The question was which pressure brings the product of resistivity and mean free path of NbC (rock salt) to 7.021 ×10⁻¹⁶ Ω m², give or take 0.004 ×10⁻¹⁶ Ω m². I answered it with PBEsol runs in the unnamed plane-wave code. We can only run it at 0, 1.5, 3 and 6 GPa.

I started at 1.5 GPa. That gave 7.042 ×10⁻¹⁶ Ω m².

The value was too high. With one point I didn't know the direction, so I tried 0 GPa. That gave 7.063 ×10⁻¹⁶ Ω m².

A linear estimate from the last two runs puts the target near 3.0 GPa. I used 3 GPa, the closest setting available. The result was 7.020 ×10⁻¹⁶ Ω m².

This lies within the tolerance of the target. The search took three runs.

Below is each run I described, in the same order.

| pressure (GPa) | resistivity × mean free path (×10⁻¹⁶ Ω m²) |
|---|---|
| 1.5 | 7.042 |
| 0 | 7.063 |
| 3 | 7.020 |